**Tuning the Fermi velocity of Zr2CN (P4/mmm) by biaxial strain in the (001) plane**

Target: Fermi velocity of Zr2CN (P4/mmm) equal to 8.107 ×10⁵ m/s, within 0.010 ×10⁵ m/s. The biaxial strain in the (001) plane needed is found from PBE calculations in CP2K. Calculations can be carried out at -2.4, -1.2, 0, +1.2 and +2.4 % and at no other settings.

Run 1, at +2.4 %: 7.911 ×10⁵ m/s. +1.2 % was chosen next, because the first run, made at one end of the range, had given a value that was too low and left settings on only one side. It gave 7.970 ×10⁵ m/s. The linear estimate is about -1.6 %. Nearest setting: -1.2 %. Result: 8.109 ×10⁵ m/s. This is within the tolerance, and the search ends.

All runs are collected below in the order performed.

| strain (%) | mean Fermi velocity (×10⁵ m/s) |
|---|---|
| 2.4 | 7.911 |
| 1.2 | 7.970 |
| -1.2 | 8.109 |